This record addresses the following question: which of 12 crystals that contain osmium has a formation energy of -2.378 eV/atom, within 0.090 eV/atom? The formation energy is calculated for one candidate at a time with MACE-MPA-0 in MACE. The volume per atom of each candidate is known from earlier calculations and is listed below.

| candidate | structure | volume per atom (Å³) |
|---|---|---|
| TiOsSb | P31m | 18.24 |
| Sr2CaOsO6 | Fm-3m | 14.36 |
| Li2TaOsO6 | R3 | 10.67 |
| CaOsS3 | I4/mcm | 18.98 |
| SrZrOsPbO6 | I-4 | 13.70 |
| NaCa2OsO6 | Fm-3m | 13.04 |
| Os4GeSn3 | R3 | 16.81 |
| LiOsSn2O6 | Fm-3m | 12.59 |
| CaOsS3 | Pnma | 18.55 |
| Ca2MgOsO6 | Fm-3m | 12.12 |
| LiOsPb2O6 | Fm-3m | 12.94 |
| EuOs4Sb12 | Im-3 | 24.45 |

The choice of candidate is guided by earlier results for crystals that contain osmium: where the volume per atom is larger, the formation energy is mostly higher as well. For LiOsPb2O6, the first crystal calculated, the formation energy is -1.353 eV/atom. As the result exceeds the target, the next candidate should have a smaller volume per atom. Ca2MgOsO6, with 12.12 Å³, yields -2.295 eV/atom. The search therefore ends with this crystal, having required two runs in total.